The task is to find the biaxial strain in the (010) plane at which PdGe (Pnma) has an in-plane stress of -2.88 GPa. A deviation of 0.20 GPa is allowed. Each run uses PBEsol in VASP 6.6.1. Settings in between cannot be run. The allowed settings are -2, -1, +1 and +2 %.

At +1 %, the first run gives 0.76 GPa. The last result was too high. The next step follows from the fact that more stretching needs more tensile stress. We therefore try -2 %. The run gives -2.76 GPa. This value is close enough to the target. No further runs are needed.